## How the share of N replaced by C is chosen to give InN (wurtzite) a wanted lattice parameter c

A value of the share of N replaced by C is looked for at which the lattice parameter c of InN (wurtzite) lies within 0.0010 Å of 5.7886 Å. The calculations are done in MACE with MACE-MPA-0. It should be kept in mind that runs are possible at 0, 5.56, 12.5 and 25 % and at no other settings.

To begin with, a calculation is made at 25 %. It gives 5.8205 Å. The first run was made at an end of the range, and the value obtained was too high. Only the settings on one side therefore remain, so 12.5 % is tried next. It gives 5.7927 Å. Since the last step was in the right direction but too short, the next run is made at 5.56 %, further along. It gives 5.7916 Å. The target has not yet been reached, although the last step went the right way. A run further on, at 0 %, gives 5.7879 Å. The required accuracy has been reached, and the search is finished with four runs.